At what biaxial strain in the (0001) plane does SiGeSn3 (R3m) reach a volume per atom of 28.3 Å³, to within 0.1 Å³? Calculations with GFN1-xTB in tblite answer this. We can run calculations at -3, -2, -1 and 0 % and at no other settings.

At 0 %, the first value obtained is 29.1 Å³. The value so far is too high. Since stretching a crystal usually gives it more volume, the next run moves to -2 %, which gives 28.6 Å³. From a straight line through the last two runs, the target should lie near -3.2 %. A run at -3 %, the nearest setting on offer, gives 28.3 Å³. The run at -3 % gives 28.3 Å³, which meets the target, so the search ends here after three runs.

Here is the full list of runs from this section, in the order they were run.

\begin{tabular}{lr}
\hline
strain (\%) & volume per atom (Å³) \\
\hline
0 & 29.1 \\
-2 & 28.6 \\
-3 & 28.3 \\
\hline
\end{tabular}